**Searching among crystals of space group Pm for a crystal with a given minimum direct gap**

Question: which of these 11 crystals of space group Pm reaches a minimum direct gap of 1.177 eV, within 0.070 eV? I answer it by calculating candidates one by one with rev-vdW-DF2 in VASP 6.6.1.

Earlier calculations give the volume per atom of each candidate, as listed below.

```
candidate,volume per atom (Å³)
Sn8Te3Se4S,28.95
GeSn3Se4,26.30
WMoSeS3,18.54
WMo3O12,12.75
Ge3PbTe4,29.50
WSiAs2O8,14.76
SnPb3Te2Se2,31.93
Mo4TeSe3S4,19.72
W4Te3Se5,22.56
AlB5N6,9.21
Al3B5N8,10.66
```

I choose using a trend from earlier results for crystals of space group Pm: where the volume per atom is larger, the minimum direct gap is mostly smaller.

I begin with Ge3PbTe4 and get a minimum direct gap of 0.564 eV. Too low. I move to a smaller volume per atom and choose W4Te3Se5 (22.56 Å³), which gives 0.928 eV. A linear estimate from the last two results gives a volume per atom of about 17.81 Å³. The closest remaining candidate is WMoSeS3 (18.54 Å³), which yields 1.542 eV. The straight line through the last two results crosses the target at a volume per atom of about 20.93 Å³. I therefore calculate Mo4TeSe3S4 (19.72 Å³), which gives 1.093 eV. I made four runs in total. Taken together with the guiding rule, they narrow the volume per atom of the wanted crystal to the range between 18.54 Å³ and 19.72 Å³. Among the candidates still untried, none has a volume per atom there, so I end the search without a result. The closest value was 1.093 eV, for Mo4TeSe3S4.